Task: among 11 crystals of three elements, find one with an effective electron mass of 0.170 mₑ (tolerance 0.020 mₑ). Method: PBEsol, in VASP 6.6.1, one candidate per run. The crystal structures were relaxed beforehand with PBE. For each candidate, the minimum direct gap is already available from earlier calculations:

```
candidate  structure  minimum direct gap (eV)
ZnSnO3           R32                     1.09
SnPbCl4         R-3m                     3.04
Al3Ga2As5        R3m                     0.80
Zr2GeO6         C222                     4.63
LuGaO3          C2/m                     3.23
Sr3CdF8        Pm-3m                     4.71
Si2GeO6         C222                     4.46
SrMgCl4       P4/mmm                     3.11
NaBiO2          C2/m                     1.58
Al5BiSb4       I-4m2                     0.83
Al6BiSb5       P-4m2                     0.89
```

Among crystals of three elements, a larger minimum direct gap has mostly gone with a larger effective electron mass in earlier results. The choice of candidate follows this trend.

1. For Al3Ga2As5, the first candidate, the effective electron mass is 0.056 mₑ.
2. Since the last result is too low, the next candidate has a larger minimum direct gap: ZnSnO3, at 1.09 eV, giving 0.171 mₑ.

The target is 0.170 mₑ, and this crystal meets it. Total: two runs.